Among 13 crystals that contain zinc, I looked for one with a volume per atom of 14.81 Å³, give or take 0.50 Å³. Each candidate was calculated separately with PBE in the unnamed code. These are the candidates, along with their mean atomic mass, which is already known:

```
candidate	structure	mean atomic mass (u)
ZnO	Pm-3n	40.69
ZnBe2O3	P-6m2	21.90
Zn2InO	P4/mmm	65.39
Zn2O	P3m1	48.92
Mg3ZnTe4	P3m1	81.09
Zn2SiN2	P6/mmm	37.37
Zn2BeSe3	P31m	62.78
Zn4S	Im-3m	58.72
Mg2ZnTe3	I4/mmm	82.80
Zn6O	P3m1	58.33
Zn2Ga	cubic Laves	66.83
Zn2Ga	I4/mmm	66.83
Zr4ZnPd	F-43m	89.45
```

Earlier results for crystals that contain zinc show that a higher mean atomic mass mostly goes with a larger volume per atom, so that's a useful guide for picking the next candidate.

First up: Zn2O, with a volume per atom of 13.87 Å³.

That's below the target. Next is Zn6O, whose mean atomic mass is higher at 58.33 u, and it gives 14.70 Å³.

This one meets the target of 14.81 Å³, so the search ends here after two runs.